**Screening elemental crystals for a given product of resistivity and mean free path**

Which of 12 elemental crystals has a product of resistivity and mean free path of 3.483 ×10⁻¹⁶ Ω m², within 0.200 ×10⁻¹⁶ Ω m²? To answer this, the product of resistivity and mean free path is computed with LDA, using FLEUR, for one candidate at a time. Before these calculations, the structures had been relaxed with PBEsol. For each candidate, the Fermi velocity has already been calculated. These values are given in the table that follows.

| candidate | mean Fermi velocity (×10⁵ m/s) |
|---|---|
| Os (hcp) | 7.956 |
| Ag (fcc) | 14.179 |
| Zr (fcc) | 5.093 |
| Li (fcc) | 7.813 |
| Ti (fcc) | 3.614 |
| W (bcc) | 8.294 |
| Pt (fcc) | 4.356 |
| Mo (bcc) | 8.034 |
| Re (bcc) | 7.612 |
| K (bcc) | 8.216 |
| In (fcc) | 14.398 |
| Pb (fcc) | 14.153 |

In earlier results for elemental crystals, those with a higher Fermi velocity mostly had a larger product of resistivity and mean free path. The search relies on this trend when choosing candidates. The first candidate is Os, whose product of resistivity and mean free path comes out as 5.467 ×10⁻¹⁶ Ω m². This is too high, so the next candidate should have a lower Fermi velocity: Re, with 7.612 ×10⁵ m/s. It gives 3.491 ×10⁻¹⁶ Ω m². This crystal meets the target of 3.483 ×10⁻¹⁶ Ω m² within the tolerance, and the search ends after two runs.